Among 8 crystals of space group Pm-3m that contain hydrogen, we seek one with a band gap of 2.0 eV (within 0.1 eV). Candidates are calculated singly, with PBE in FLEUR, until one meets this. The calculations use structures that had previously been relaxed with PBEsol.

The table below gives the mean atomic mass of each candidate, which is known in advance.

```
candidate	mean atomic mass (u)
Lu3TiH8	48.40
NaLi3H4	5.98
Mg3H3N	12.85
Mg3BiH3	40.70
Mg3AsH3	21.55
LuTi3H8	27.22
Mg3SbH3	28.24
Na3LiH4	9.99
```

Earlier results for crystals of space group Pm-3m that contain hydrogen show that those with a higher mean atomic mass mostly have a smaller band gap. This guides the choice of the next candidate. First, Na3LiH4 is calculated, giving 3.6 eV. The result is above the target. We therefore move to a higher mean atomic mass and take LuTi3H8 (27.22 u), which gives 0.0 eV. From the last two results, a straight line suggests a mean atomic mass of about 17.65 u. The remaining candidate closest to this is Mg3AsH3 (21.55 u), giving 2.0 eV. The result fits the target, so this is the crystal in question. In all, three runs were made.